### Finding a target band gap within crystals of space group I-4m2 that contain sulfur

Here I try to find, out of 14 crystals of space group I-4m2 that contain sulfur, one whose band gap is 3.7 eV within 0.1 eV. Each candidate is calculated separately with HSE06@PBE in GPAW. The geometries used here had been relaxed with PBEsol in advance. The table gives the known mean atomic mass of each candidate.

| candidate | mean atomic mass (u) |
|---|---|
| ZnCd2SeS2 | 72 |
| LiZnAgS2 | 49 |
| MgZn2Se2S | 58 |
| Mg3SeS2 | 36 |
| Zn3Te2S | 81 |
| MgZn2S3 | 42 |
| BeCd2Te2S | 87 |
| Zn2CdSe2S | 72 |
| LiZnInS2 | 50 |
| Zn2HgSe2S | 87 |
| Zn2CdSeS2 | 64 |
| Cd2PbS3 | 88 |
| KLiZnS2 | 35 |
| Zn8Te4SeS3 | 76 |

I chose candidates with this in mind: among crystals of space group I-4m2 that contain sulfur, earlier results show that the band gap is mostly smaller where the mean atomic mass is higher.

1. Starting with Zn2CdSeS2, I obtain a band gap of 2.4 eV.
2. Too low, so next comes KLiZnS2 with a lower mean atomic mass of 35 u, giving 3.7 eV.

With this result, the search is complete. This is the crystal I was after.